Using PET-OMat-S in UPET 0.3.1, the maximum zone-centre phonon frequency without LO shift is calculated for one candidate after another, in order to find which of 10 crystals that contain nickel reaches 271 cm⁻¹ within 5 cm⁻¹.

Earlier calculations give the following values of mean nearest-neighbour distance for the candidates.

\begin{tabular}{lrr}
\hline
candidate & structure & mean nearest-neighbour distance (Å) \\
\hline
CoNi2B3 & Amm2 & 1.946 \\
NiAg2Ru & P4/mmm & 2.687 \\
Al3NiCuPt & P4mm & 2.571 \\
NiCu2Ag & R-3m & 2.538 \\
Ni2BiAs & P-6m2 & 2.499 \\
In2Ni4CuAg & Pm & 2.590 \\
Co2Ni2Ag & R-3m & 2.471 \\
MnNi6Pt & P4/mmm & 2.523 \\
GaNi6Bi & Pmm2 & 2.529 \\
NiPtRuSi6 & P3m1 & 2.395 \\
\hline
\end{tabular}

The choice is guided by earlier results for crystals that contain nickel: where the mean nearest-neighbour distance is larger, the maximum zone-centre phonon frequency without LO shift mostly takes a smaller value.

The search begins with In2Ni4CuAg. Its maximum zone-centre phonon frequency without LO shift is calculated to be 231 cm⁻¹. To raise the result, the search moves to a smaller mean nearest-neighbour distance: NiCu2Ag, with 2.538 Å, gives 264 cm⁻¹. A straight line through the last two results puts the target at a mean nearest-neighbour distance of about 2.527 Å. Of the crystals left, GaNi6Bi comes nearest, with 2.529 Å. It gives 255 cm⁻¹. The value for GaNi6Bi departs from the target, contrary to expectation from the mean nearest-neighbour distance. Other factors evidently play a part. The search proceeds. Since the value is too low, a candidate with a smaller mean nearest-neighbour distance is chosen, namely MnNi6Pt (2.523 Å). The calculation gives 272 cm⁻¹. This crystal is therefore the one sought, and the search ends.